At what number of layers does the ionisation energy of GaTe (P6_3/mmc) come to 5.342 eV, within 0.040 eV? Calculations with PBE+D3(BJ) in GPAW will settle this. We should keep in mind that runs can only be made at the following settings: 1, 2, 3 and 4 layers.

Starting at 2 layers, we find 4.890 eV. That is too low, and from one run we cannot tell which way to go. So we try 4 layers as well, which gives 4.606 eV. The last step went the wrong way, so we try 1 layer, on the other side. This gives 5.332 eV. With this the target of 5.342 eV is reached within the tolerance, and the search ends after three runs.